The pressure that gives MoP (WC type) a chosen c-axis Drude plasma energy

This entry finds the pressure at which the c-axis Drude plasma energy of MoP (WC type) reaches 6.27 eV, within 0.01 eV. Calculations with AM05 in VASP supply each value. Only the settings 0, 2, 4 and 6 GPa are available for this search.

Starting at 6 GPa, the calculation gives 6.33 eV. The first result, from a setting at the end of the range, lies above the target. The remaining settings all lie on one side, and the search picks 2 GPa from them. This run returns 6.21 eV. A straight line through the last two runs reaches the target at about 4.0 GPa. The nearest available setting is 4 GPa, and it gives 6.27 eV. With this result inside the tolerance, the search concludes after three runs.